Target: a shear modulus of 26.35 GPa, within 6.00 GPa. Candidates: 14 crystals of space group I4mm. Each is calculated with MACE-MPA-0 in MACE, one at a time. The volume per atom of each candidate is known from earlier calculations:

| candidate | volume per atom (Å³) |
|---|---|
| Rb6PbO5 | 22.5 |
| TiNb2CN2 | 10.6 |
| Co3IrRu | 12.4 |
| TaW2MoSi6Ge2 | 14.1 |
| BaSrRhO4 | 15.1 |
| La3BiCl4O4 | 19.8 |
| Ba3ZrHfO7 | 16.5 |
| Zr2Ta3C2N3 | 11.5 |
| Ca4SbPO | 24.5 |
| ZrTi3TaN5 | 10.5 |
| KLi2CuO2 | 13.6 |
| TiTa3VC5 | 10.6 |
| HfTiVN3 | 10.2 |
| AlNiCu | 12.1 |

Earlier results for crystals of space group I4mm show that those with a larger volume per atom mostly have a lower shear modulus. This guides the choice. The first candidate is AlNiCu. Its shear modulus comes out at 37.60 GPa. To bring the value down, a crystal with a larger volume per atom is chosen. This is Co3IrRu (12.4 Å³), which gives 125.63 GPa. Co3IrRu did not follow the expected trend. Its result moved away from the target, so the volume per atom does not explain everything. The search continues. To bring the value down, a crystal with a larger volume per atom is chosen. This is La3BiCl4O4 (19.8 Å³), which gives 24.09 GPa. This crystal matches the target. No further candidates are needed.